Our task is to find, among 11 crystals that contain carbon, a crystal whose minimum direct gap is 3.51 eV, within 0.20 eV. We use HSE06@PBE in GPAW and calculate one candidate after another. The crystal structures themselves come from an earlier relaxation with r2SCAN, a separate method.

The mean atomic mass is already known for every candidate. Here it is:

```json
[
  {"candidate": "Si5SnC6", "structure": "R3", "mean atomic mass (u)": 28},
  {"candidate": "GeSiC2", "structure": "P-4m2", "mean atomic mass (u)": 31},
  {"candidate": "CaCO3", "structure": "Ama2", "mean atomic mass (u)": 20},
  {"candidate": "Li4GeCO6", "structure": "C2", "mean atomic mass (u)": 17},
  {"candidate": "NaAuC2N2", "structure": "R-3", "mean atomic mass (u)": 45},
  {"candidate": "KAuC2N2", "structure": "R-3", "mean atomic mass (u)": 48},
  {"candidate": "KZnCO3F", "structure": "P-6m2", "mean atomic mass (u)": 26},
  {"candidate": "NaCSN", "structure": "R3m", "mean atomic mass (u)": 20},
  {"candidate": "RbSrCO3F", "structure": "P-6m2", "mean atomic mass (u)": 36},
  {"candidate": "Mg4CBr4", "structure": "I4/mmm", "mean atomic mass (u)": 48},
  {"candidate": "Ga4CO4", "structure": "Cmc2_1", "mean atomic mass (u)": 39}
]
```

For crystals that contain carbon, a higher mean atomic mass mostly goes with a smaller minimum direct gap, as earlier results show. That helps us decide which candidate to try.

The first candidate is GeSiC2, which gives 2.34 eV. Too low. So we look for a lower mean atomic mass and choose CaCO3, at 20 u. Its result is 7.14 eV. The linear estimate from the last two results is a mean atomic mass of about 28 u. Among those left, Si5SnC6 is nearest at 28 u, and its result is 3.58 eV. We have found our crystal, so the search is finished.